The biaxial strain in the (0001) plane at which the in-plane stress of MoN (WC type) equals −20.4 GPa within 2.0 GPa is sought. Calculations are carried out with PBE in CP2K 2026.2. No setting other than -3, -1.5, +1.5 and +3 % can be used in a run.

At +1.5 %, a value of 8.8 GPa is obtained in the first run.

So far the result is too high. It is known that more stretching needs more tensile stress. The search is therefore moved to −1.5 %, and −10.0 GPa is obtained.

A linear estimate places the target at about −3.2 %. Since −3 % is the nearest setting available, the next run is made there, with a result of −21.4 GPa.

The search therefore ends, the target of −20.4 GPa having been reached within the tolerance after three runs.